### Screening crystals of space group I2_12_12_1 for a target band gap

Which of 9 crystals of space group I2_12_12_1 has a band gap of 2.83 eV, within 0.08 eV? We calculate the band gap one candidate at a time with r2SCAN in VASP.

We start from the formation energy of the candidates, as found in earlier calculations.

| candidate | formation energy (eV/atom) |
|---|---|
| AlGaAsP | −0.583 |
| AlAgSeS | −0.828 |
| BeGeTeC | 0.398 |
| CdAsP | −0.141 |
| ZnPbSbAs | −0.059 |
| BePbTeC | 0.544 |
| LaHfNO2 | −3.210 |
| Sr2Au3PdGe4 | −0.575 |
| ZnSiAsP | −0.333 |

Earlier results for crystals of space group I2_12_12_1 show that those with a higher formation energy mostly have a smaller band gap, which guides our choice among them.

1. We start with BePbTeC, which gives 0.00 eV.
2. Since the value falls short, we try LaHfNO2, whose formation energy is lower at −3.210 eV/atom. It gives 2.87 eV.

With this result the crystal meets the target of 2.83 eV, and we stop after two runs.